Identifying a crystal with a given minimum direct gap among crystals of space group R-3m

To determine which of 12 crystals of space group R-3m has a minimum direct gap of 0.91 eV (tolerance 0.09 eV), successive WC calculations were performed in GPAW, one candidate at a time. All calculations were carried out on structures relaxed beforehand with PBE.

The candidates and their known mean atomic masses are listed in the table below.

| candidate | mean atomic mass (u) |
|---|---|
| K4ZnP2 | 40.53 |
| ZrSn3S8 | 58.65 |
| TlBiTe2 | 167.14 |
| KBiTe2 | 125.82 |
| Pb2SeS | 131.36 |
| K4CdP2 | 47.25 |
| MgZnO2 | 30.42 |
| ScAlN2 | 24.99 |
| Hf5GeN8 | 76.94 |
| LaCuO2 | 58.61 |
| Pb2TeSe | 155.24 |
| YInN2 | 57.94 |

Among crystals of space group R-3m, earlier results show that a higher mean atomic mass generally goes with a smaller minimum direct gap. This trend guided the choice of candidates.

For the first candidate, ZrSn3S8, the calculation gave 0.58 eV.

The result lies below the target. The next candidate, K4ZnP2, has a lower mean atomic mass (40.53 u) and gave 0.97 eV.

This crystal thus satisfies the target of 0.91 eV and concludes the search.